For SiSn6O8 (P6_3mc), the volume per atom should reach 19.098 Å³, within 0.010 Å³. The task is to find the strain along [0001] under uniaxial stress at which this happens. Each run is a PET-OMat-S calculation in UPET. The calculations can only be done at -1, -0.5, 0, +0.5 and +1 %.

The search begins at 0 %. Here the result is 19.009 Å³.

So far the result is too low. Since stretching a crystal usually gives it more volume, the next setting should be +1 %. The run with +1 % gives 19.136 Å³.

A linear estimate from the last two runs puts the target near +0.70 %. The closest setting I can use is +0.5 %. The result there is 19.075 Å³.

The settings +0.5 % and +1 % are neighbours. The target of 19.098 Å³ lies between their results. Neither result is within the tolerance. The closest one is +0.5 %, with 19.075 Å³. A straight line between the two results reaches the target at about +0.69 %.